Among 16 crystals of four elements, we seek a crystal whose maximum zone-centre phonon frequency without LO shift equals 333 cm⁻¹ to within 20 cm⁻¹. Candidates are calculated one after the other with PET-OMAD-S, using UPET. The bulk modulus of each candidate is known from earlier calculations and is listed in the following table.

```
candidate   structure  bulk modulus (GPa)
HfV2SiC4         P3m1              179.93
Ti2VCN2          I4mm              270.08
Y6ScGaN8         P2/m              167.39
AlIn2AsN2       I-4m2              111.16
Ta5NbC3N3        Amm2              279.97
Zr4AlInN2       P-6m2              130.96
Y6ScGaN8         R-3m              170.46
CuRh2N2Cl2        R3m              120.47
Ga4SbPN2        I-42m               98.26
HfTlIrRu        F-43m              203.11
ZrHf2TaN4        R-3m              257.57
Nb3V2CN4         Immm              286.59
Ag2SbPS4         C2/m               81.54
Zn3CdHgS5         R3m               67.26
Ga6Sb2AsP3       P3m1               63.76
B3SbAsP            Cm              134.57
```

Within crystals of four elements, those with a higher bulk modulus have in earlier results mostly shown a higher maximum zone-centre phonon frequency without LO shift. The next candidate is chosen with this in mind.

The search begins with Y6ScGaN8 (P2/m). Its maximum zone-centre phonon frequency without LO shift is 592 cm⁻¹.

Since the value is too high, the search moves to a lower bulk modulus and takes Zn3CdHgS5 (67.26 GPa), which yields 333 cm⁻¹.

This is the crystal that was looked for, and the search stops here.